Which of 8 crystals of space group Pm reaches an effective electron mass of 0.57 mₑ, within 0.03 mₑ? To answer this, I computed the effective electron mass of one candidate at a time with PBE in CP2K. The structures used here had been relaxed with rev-vdW-DF2 in advance. The minimum direct gap of every candidate is known from earlier calculations and is given in the following table.

\begin{tabular}{lr}
\hline
candidate & minimum direct gap (eV) \\
\hline
CrMo3O12 & 1.337 \\
WMo3Te4Se4 & 0.913 \\
Sn4Se3S & 0.741 \\
WMo3O12 & 2.180 \\
Ge3SnO4 & 1.641 \\
Ge8Se7S & 0.714 \\
WMo3Se4S4 & 1.045 \\
Ge3SnSe4 & 0.818 \\
\hline
\end{tabular}

The choice of candidates was guided by earlier results for crystals of space group Pm, in which a larger minimum direct gap was mostly accompanied by a larger effective electron mass.

I began with Ge3SnSe4 and found an effective electron mass of 0.22 mₑ. The value falls short of the target. I therefore chose a candidate with a larger minimum direct gap, namely CrMo3O12 (1.337 eV), and obtained 1.56 mₑ. A straight line through the last two results puts the target at a minimum direct gap of about 0.954 eV. Of the remaining candidates, WMo3Te4Se4 comes closest, at 0.913 eV, and it gave 0.57 mₑ. This crystal is therefore the one I was looking for.